The study seeks the biaxial strain in the (001) plane at which TiCo8Mo3 (P-4m2) has a volume per atom of 12.21 Å³, within 0.02 Å³. We run PET-OMat-S in UPET 0.3.1 to find it. Runs are available at -1, 0, +1 and +2 % and at no other setting.

We start at 0 % and obtain 12.04 Å³. With the value too low, the study turns to the side that the physics favours, because stretching a crystal usually gives it more volume. It runs +2 % and obtains 12.35 Å³. The linear estimate from the last two runs points to about +1.1 %, so we run at +1 %, the closest available setting. It yields 12.20 Å³. This is within the tolerance, so the search ends.